Picking from crystals that contain zirconium by formation energy

Target formation energy: -0.64 eV/atom, within 0.08 eV/atom. Candidates: 12 crystals that contain zirconium. Calculated one by one, PBEsol, the unnamed code. Mean atomic mass for all candidates, known beforehand:

\begin{tabular}{lrr}
\hline
candidate & structure & mean atomic mass (u) \\
\hline
CaZr2PbS6 & Pmm2 & 62.2 \\
ZrHf2MoPb2 & Immm & 159.8 \\
LiZr2FeO6 & Amm2 & 34.1 \\
ZrGeO4 & P2\_1/c & 38.0 \\
Zr2SiC & Pmc2\_1 & 55.6 \\
BaSrZrTiO6 & P4\_2/m & 46.0 \\
ZrZnCu2Se4 & I-42m & 74.9 \\
ZrHfW2Si4 & Pm & 93.7 \\
ZrHfSiB & P4/mmm & 77.2 \\
ZrHfTi2Si4 & P-1 & 59.7 \\
ZrHfTa2NbC5 & Imm2 & 78.5 \\
ZrVW2N2 & Amm2 & 89.6 \\
\hline
\end{tabular}

For crystals that contain zirconium, a higher mean atomic mass mostly goes with a higher formation energy. That is from earlier results. We use it to pick the next candidate. Run 1 is ZrHfTa2NbC5. Its formation energy comes out at -0.81 eV/atom. Too low a result points to a higher mean atomic mass, and ZrVW2N2, at 89.6 u, is calculated next, yielding -0.65 eV/atom. This is the crystal we were looking for. The search ends.